The maximum zone-centre phonon frequency without LO shift across crystals of space group P3m1 and how to hit a target

We search 13 crystals of space group P3m1 for a maximum zone-centre phonon frequency without LO shift of 478 cm⁻¹, within 20 cm⁻¹, calculating one candidate after another with PBE as implemented in GPAW. The bulk modulus of every candidate is already known from earlier calculations. The table below collects these values.

| candidate | bulk modulus (GPa) |
|---|---|
| GaAlAs2 | 65.07 |
| Al2SbP | 61.44 |
| AlInSbAs | 49.06 |
| Na3Li3Bi2 | 19.19 |
| InCuTe2 | 40.67 |
| ScGaInN3 | 191.36 |
| Si3Ge | 81.78 |
| ScAlGaN3 | 223.13 |
| Al2CS | 86.59 |
| ZnBeHgTe3 | 43.09 |
| Cd2AsCl | 24.98 |
| CdZnS2 | 59.78 |
| Ga2SbAs | 52.13 |

Among crystals of space group P3m1, earlier results indicate that the bulk modulus and the maximum zone-centre phonon frequency without LO shift tend to rise together. This is used to guide the choice.

The search opens with ScAlGaN3, and its maximum zone-centre phonon frequency without LO shift is 696 cm⁻¹. The last result is too high, which points to a crystal with a lower bulk modulus. For ScGaInN3, with 191.36 GPa, we get 607 cm⁻¹. That is too high, so we turn to a crystal with a lower bulk modulus: Si3Ge, whose bulk modulus is 81.78 GPa. It gives 481 cm⁻¹. This crystal fits the target of 478 cm⁻¹, which ends the search.